## Crystals that contain silicon: identification of a crystal with a specified elastic constant C11

One candidate at a time, MACE-MPA-0 calculations in MACE are used to find which of 12 crystals that contain silicon reaches an elastic constant C11 of 330 GPa, to within 10 GPa. From earlier calculations, the volume per atom is available for every candidate. These values are tabulated below.

| candidate | structure | volume per atom (Å³) |
|---|---|---|
| HfSi3Ge2C2 | P3m1 | 15.1 |
| K2Si2Pb2O7 | P-3 | 17.4 |
| Si3N4 | I-43d | 9.8 |
| Si3GeC | R3m | 16.7 |
| Cr3FeSi4 | R3 | 12.2 |
| Si3P4 | P-43m | 18.9 |
| HfSi5N8 | R-3m | 9.3 |
| CaSiO3 | cubic perovskite | 9.4 |
| HfWSi | I4mm | 16.5 |
| Co7SiGe | P3m1 | 11.1 |
| Pt3RuSi3Ge | R3 | 14.4 |
| CoNi2Pd3Si3 | P3m1 | 14.8 |

The selection was guided by earlier results for crystals that contain silicon, according to which those with a larger volume per atom mostly have a lower elastic constant C11.

The search begins with HfWSi, which gives 279 GPa.

To raise the value, CoNi2Pd3Si3 is calculated (volume per atom 14.8 Å³, smaller): 193 GPa.

The result for CoNi2Pd3Si3 moved away from the target, against the rule of thumb. The volume per atom is therefore not all that counts. The search is continued. Since the result is too low, Co7SiGe follows, its volume per atom being smaller at 11.1 Å³. It gives 363 GPa.

Linear estimate: volume per atom about 11.8 Å³. The closest remaining candidate is Cr3FeSi4, at 12.2 Å³. Result: 323 GPa.

This crystal is the one sought, and the search ends here.